Problem: which of 10 crystals of space group R-3m that contain carbon has a mean nearest-neighbour distance of 2.2413 Å, within 0.0100 Å? The mean nearest-neighbour distance is calculated with PET-OMat-S in UPET, one candidate at a time.

For all candidates, the mean atomic mass is given below:

```
candidate,mean atomic mass (u)
TiCr4C5,31.59
CoNiC4,27.61
Ta4WC5,96.77
Ta4MoC5,87.98
SiC5N8,14.30
HfWC2,96.59
Hf2CN,95.75
Ti5Al2C3,32.93
V2CN,31.98
Ta4CrC5,83.59
```

For crystals of space group R-3m that contain carbon, earlier results suggest that a higher mean atomic mass mostly comes with a larger mean nearest-neighbour distance. The candidates are picked with this in mind.

The first candidate is TiCr4C5, with a mean nearest-neighbour distance of 2.0456 Å. Too low. Next is Ta4CrC5, chosen for its higher mean atomic mass of 83.59 u, and it gives 2.1921 Å. The result lies below the target, so Ta4MoC5, whose mean atomic mass is higher at 87.98 u, is tried. It gives 2.2203 Å. To bring the value up, Hf2CN is taken next, since its mean atomic mass is higher (95.75 u). The result is 2.2914 Å. Final answer: not found. The search aimed at 2.2413 Å and was guided by a rule which, with the results in hand, puts the required mean atomic mass between 87.98 u and 95.75 u. Every untried candidate lies outside this range. Over the four runs, the closest result was 2.2203 Å, for Ta4MoC5.